To find the biaxial strain in the (001) plane for which the mean nearest-neighbour distance of BaSnO3 (cubic perovskite) is 2.2368 Å (within 0.0006 Å), I ran a series of SCAN calculations in VASP 6.6.1. Only -0.5, 0, +0.5 and +1 % can be used as settings.

A first run at -0.5 % results in 2.2268 Å. At this point the result was too low. It is known that stretching a crystal usually moves its atoms apart, so the next run used +0.5 % and gave 2.2365 Å. That is close enough to the target of 2.2368 Å, and no further runs were needed.